Candidates: 15 crystals that contain magnesium. Target minimum direct gap: 1.32 eV, within 0.09 eV. Method: revTPSS in VASP, one candidate at a time. All crystal structures come from an earlier relaxation with r2SCAN. Each candidate's mean atomic mass is listed below. No calculation is needed for it.

| candidate | mean atomic mass (u) |
|---|---|
| MgZnCd2O4 (P3m1) | 47.31 |
| Mg2TeSe (I-42d) | 63.80 |
| MgZnSn4O10 (Amm2) | 45.28 |
| MgCd2Te3 (Imm2) | 105.32 |
| MgTe2 (Pa-3) | 93.17 |
| MgAl2C2 (P-3m1) | 20.46 |
| MgCdSeS (Pmm2) | 61.94 |
| Mg2ZnCdO4 (R-3m) | 36.30 |
| Mg4As2Se (P-6m2) | 46.58 |
| Mg5ZnO6 (P4/mmm) | 23.57 |
| BaMg2P2 (I4/mmm) | 49.58 |
| Mg5CdO6 (P4/mmm) | 27.49 |
| Mg3SiGe2N6 (C2/m) | 27.53 |
| Mg3Al2N4 (C2/c) | 20.32 |
| MgSnO2 (Pmmn) | 43.75 |

Earlier results cover crystals that contain magnesium. In these, the minimum direct gap is mostly smaller where the mean atomic mass is higher. The search uses this as a guide.

MgZnSn4O10 is calculated first. It gives 1.70 eV. That is too high. The next candidate has a higher mean atomic mass: BaMg2P2, at 49.58 u. It gives 1.27 eV. The result matches 1.32 eV. This crystal is the answer.